Among 12 crystals of space group C2/m, the search looks for one whose minimum optical phonon frequency comes to 81.78 cm⁻¹, give or take 3.00 cm⁻¹, calculating candidates one by one with rigid-ion Morse in LAMMPS. The following table gives the known mean atomic mass for every candidate.

| candidate | mean atomic mass (u) |
|---|---|
| Mg2GeSn2O8 | 37 |
| MgTiO3 | 24 |
| Li2MgGeO4 | 22 |
| Mg2TiGeO6 | 27 |
| SrCa3O4 | 34 |
| Ba4TiSnO8 | 60 |
| TiZn2SnO6 | 39 |
| Sc2Sn2O7 | 40 |
| Mg2GeSnO6 | 34 |
| Zr3GeO8 | 40 |
| Mg2SiGeO6 | 25 |
| Mg4ZrTiO8 | 26 |

Earlier results for crystals of space group C2/m offer a useful guide: among them, a higher mean atomic mass mostly goes with a lower minimum optical phonon frequency. That pattern shapes the choice of which candidate to try.

1. To start with, SrCa3O4 is calculated and gives 134.95 cm⁻¹.
2. Since the value is above the target, the search moves to a crystal with a higher mean atomic mass, namely Sc2Sn2O7 (40 u), which gives 35.31 cm⁻¹.
3. Following a straight line through the last two points leads to a mean atomic mass of about 37 u. The best match left is Mg2GeSn2O8, with 37 u, and the calculation returns 81.29 cm⁻¹.

That falls inside the tolerance, so this is the crystal the search set out to find.